### Identifying a crystal with the target band gap among crystals of space group Cc

Which of 14 crystals of space group Cc has a band gap of 1.551 eV within 0.100 eV? The band gap is calculated with PBE in CP2K, one candidate at a time.

Each candidate's mean atomic mass, already known, is listed in the table.

| candidate | mean atomic mass (u) |
|---|---|
| Ga2CdO4 | 45 |
| Ga2Se3 | 75 |
| BiPO5 | 46 |
| CO2 | 15 |
| YMg2NbO6 | 33 |
| In2PbO4 | 72 |
| AsPO5 | 27 |
| AlGa2Sb3 | 89 |
| PdPt3Si2Ge2 | 112 |
| Al3As2P | 44 |
| YMg2VO6 | 28 |
| BaSeS | 83 |
| AlCuSeS | 50 |
| AlGa2P3 | 43 |

Since earlier results for crystals of space group Cc show that a higher mean atomic mass mostly goes with a smaller band gap, the choice follows this trend.

1. We start with Ga2CdO4, whose band gap comes out as 0.845 eV.
2. This is too low, so a crystal with a lower mean atomic mass follows: YMg2NbO6 (33 u), which gives 3.432 eV.
3. A linear estimate from the last two results places the target at a mean atomic mass of about 42 u. The closest remaining candidate is AlGa2P3, at 43 u, which gives 1.735 eV.
4. A straight line through the last two points gives a mean atomic mass of about 44 u. We take Al3As2P, whose mean atomic mass of 44 u is nearest among those left, and obtain 1.521 eV.

The search therefore ends here, with this crystal as the one sought.